**Picking one of the crystals of two elements by its degree of spin polarisation near the Fermi level**

We have 10 crystals of two elements. We want one with a degree of spin polarisation near the Fermi level of 54.5 %, give or take 0.9 %. Each candidate is calculated separately with SCAN in VASP 6.6.1. Before these calculations, the crystal structures had been relaxed. The method for that was PBEsol.

The mean atomic mass is available for all candidates. Here are the values:

| candidate | structure | mean atomic mass (u) |
|---|---|---|
| CoAg | P4mm | 83.4 |
| FeCo4 | C2/m | 58.3 |
| FePd | R-3m | 81.1 |
| CdCo | WC type | 85.7 |
| GdCo5 | P6/mmm | 75.3 |
| MoO2 | rutile | 42.6 |
| FePd3 | Pmmm | 93.8 |
| Co3Cu | P4/mmm | 60.1 |
| TiPt2 | Cmmm | 146.0 |
| Co5Pd | R32 | 66.8 |

Among crystals of two elements, earlier results link the two properties. A higher mean atomic mass mostly comes with a lower degree of spin polarisation near the Fermi level. That guides the next choice.

The first candidate is FePd. Its degree of spin polarisation near the Fermi level comes out at 67.7 %. The result is too high, so the next mean atomic mass should be higher. FePd3 has 93.8 u. It gives 54.0 %. That is close enough to the target. This crystal is the one, and it took two runs to find.